**Choosing one of the crystals that contain germanium by its effective hole mass**

The question here was which of the 9 crystals that contain germanium reaches an effective hole mass of 0.379 mₑ to within 0.030 mₑ. I used LDA in PySCF and calculated the candidates one after the other. The crystal structures used here had already been relaxed with r2SCAN+rVV10.

From earlier calculations, I already knew the band gap of each candidate. These values are listed here:

| candidate | band gap (eV) |
|---|---|
| Ge4TeSe3 (Pm) | 0.6 |
| GeBi3SbTe7 (P3m1) | 0.4 |
| Ge4TeSe3 (P2_1/m) | 0.6 |
| Ge2TeSe (Pmc2_1) | 0.5 |
| Ge2Sb2S5 (P-3m1) | 0.3 |
| Ge4Te3Se (Pmc2_1) | 0.3 |
| GeBi2Se4 (R3m) | 0.3 |
| Ge4Se3S (Pm) | 0.9 |
| GeSnS4 (P-3m1) | 0.5 |

Among crystals that contain germanium, a larger band gap mostly goes with a larger effective hole mass, according to earlier results. This helped me decide which candidate to try. The first candidate I calculated was Ge4TeSe3 (P2_1/m), and its effective hole mass came out as 0.461 mₑ. Since the result was above the target, I moved to a smaller band gap and tried Ge2TeSe (0.5 eV), which gave 0.399 mₑ. This crystal is the one I was looking for, so the search ended there.